At which share of S replaced by Se does the volume per atom of HgS (zinc blende) reach 28.1 Å³, within 0.2 Å³? I answer this with Stillinger-Weber calculations in LAMMPS 22 Jul 2025. My calculations cover 0, 25, 50, 75 and 100 % and nothing else.

At 50 %, the first result is 26.6 Å³. This is below the target, and one run does not show which way to move. A second run at 25 % gives 25.8 Å³.

Drawing a straight line through the last two results, I expect the target at about 97 %. At 100 %, the nearest setting, I get 28.1 Å³. This falls within the tolerance, so I ended the search.